Pressure required for a target lattice parameter a in CdC6 (P6/mmm)

Target: a lattice parameter a of 4.256 Å for CdC6 (P6/mmm), within 0.002 Å. Parameter: pressure. Method: PBE in VASP. Only the settings 0, 1.5, 3 and 4.5 GPa can be run.

Run 1 at 4.5 GPa gives 4.247 Å. The last value is too low. Because pressure usually shortens the lattice parameters, the search moves to 1.5 GPa. The result there is 4.261 Å. A linear estimate from the last two points puts the target near 2.6 GPa. The run at 3 GPa, the closest available setting, gives 4.253 Å. The target of 4.256 Å falls between the results for 1.5 GPa and 3 GPa, which are neighbouring settings, but neither result is within the tolerance. No available setting meets the target. The nearest result is 4.253 Å, from 3 GPa. A straight line between the two results gives 4.256 Å at about 2.4 GPa.